The task is to find the share of Co replaced by Ir at which the mean nearest-neighbour distance of CoSn (P6/mmm) reaches 2.66 Å, within 0.01 Å. PBEsol calculations in the unnamed code provide the answer. The setup permits calculations at 0, 33.3, 66.7 and 100 % and at no other settings.

The first run, at 0 %, gives 2.58 Å.

The search opens at the extreme end of the range, and the result there is too low. That leaves settings on one side only. We run 66.7 % next and obtain 2.65 Å. That result meets the tolerance, and the search ends after two runs.